Target for this search: a transverse strain of 1.2 % for AlAuSe2 (Pmn2_1), within 0.1 %, set by choosing the strain along [100] under uniaxial stress. The runs are done with PET-OMat-S+D3(BJ) in UPET. We can run the calculations at -2.4, -1.2, +1.2 and +2.4 %, and at no other settings.

The first run, at +2.4 %, gives -1.3 %. So far the result is too low. It is known that a crystal that is stretched in one direction usually shrinks across it. Following this, the search moves to -1.2 % and obtains 0.7 %. The linear estimate through the last two points is about -2.1 %. At -2.4 %, the nearest setting available, the result is 1.2 %. At -2.4 %, the result of 1.2 % lies within the tolerance, so the search ends after three runs.